We searched for the strain along [001] under uniaxial stress that brings the volume per atom of LuVO4 (I4_1/amd) to 12.59 Å³ within 0.01 Å³, using r2SCAN+D3(BJ)-ATM+SOC in the unnamed plane-wave code. Runs are available only at -1.2, 0, +1.2 and +2.4 %.

The first run, at 0 %, gives 12.66 Å³. So far the result is too high, and stretching a crystal usually gives it more volume. The search therefore moves to −1.2 %, with 12.59 Å³. The result is within tolerance, which ends the search after two runs.